# Searching among crystals that contain cadmium for a wanted minimum direct gap

Among 13 crystals that contain cadmium, one with a minimum direct gap of 2.204 eV is wanted. Results within 0.080 eV count as a match. The minimum direct gap comes from HSE06 calculations in the unnamed plane-wave code, done for one candidate after another. Earlier calculations provide the volume per atom of all candidates. These values are listed below.

```json
[
  {"candidate": "AlCd2AgSe4 (I-42m)", "volume per atom (Å³)": 26.869},
  {"candidate": "Sr3CdO4 (Pm-3m)", "volume per atom (Å³)": 16.074},
  {"candidate": "SrCdO2 (P4/mmm)", "volume per atom (Å³)": 15.024},
  {"candidate": "Cd4HgTe4Se (Imm2)", "volume per atom (Å³)": 34.055},
  {"candidate": "CdCuAgSiS4 (I-4)", "volume per atom (Å³)": 20.873},
  {"candidate": "CdSe (R3m)", "volume per atom (Å³)": 28.999},
  {"candidate": "Cd2SnO4 (Pbam)", "volume per atom (Å³)": 12.666},
  {"candidate": "CdCuAgSiTe4 (I-4)", "volume per atom (Å³)": 29.890},
  {"candidate": "CdSnO3 (R-3)", "volume per atom (Å³)": 12.986},
  {"candidate": "Mg2Cd3S5 (I-4m2)", "volume per atom (Å³)": 24.322},
  {"candidate": "Cd3Hg2SeS4 (I-4m2)", "volume per atom (Å³)": 26.347},
  {"candidate": "Cd2SiO4 (I4/mmm)", "volume per atom (Å³)": 10.411},
  {"candidate": "MgCdPb2P4 (I-4)", "volume per atom (Å³)": 26.586}
]
```

Earlier results for crystals that contain cadmium show a trend. Those with a larger volume per atom mostly have a smaller minimum direct gap. We use this to guide the choice.

1. The first crystal to be calculated is CdCuAgSiTe4. It gives 1.157 eV.
2. This is too low. The next choice is CdCuAgSiS4, which has a smaller volume per atom of 20.873 Å³. Its result is 2.150 eV.

The result lies within the tolerance. This crystal is the answer, found after two runs.